**Screening of crystals with the cubic perovskite structure for band gap**

Among 11 crystals with the cubic perovskite structure, a crystal with a band gap of 2.44 eV within 0.30 eV is sought. The band gap is obtained for one candidate after another from r2SCAN+D3(BJ) calculations in GPAW.

The following table summarises the volume per atom of the candidates, taken from earlier calculations.

| candidate | volume per atom (Å³) |
|---|---|
| CsPbCl3 | 35.695 |
| CsGeI3 | 41.480 |
| RbCdF3 | 17.047 |
| CsPbI3 | 49.696 |
| LaAlO3 | 10.820 |
| CsCaBr3 | 36.552 |
| CsMgF3 | 14.637 |
| KMgF3 | 12.464 |
| RbMgF3 | 13.254 |
| CsPbBr3 | 40.959 |
| RbGeI3 | 40.789 |

Earlier results for crystals with the cubic perovskite structure show that those with a larger volume per atom mostly have a smaller band gap. This guides the choice of the next candidate.

The initial candidate is RbCdF3, which gives 3.88 eV. To lower the result, the next crystal has a larger volume per atom: CsPbCl3, at 35.695 Å³. Its calculation gives 2.30 eV. This crystal matches the target of 2.44 eV within the tolerance. The search ends after two runs.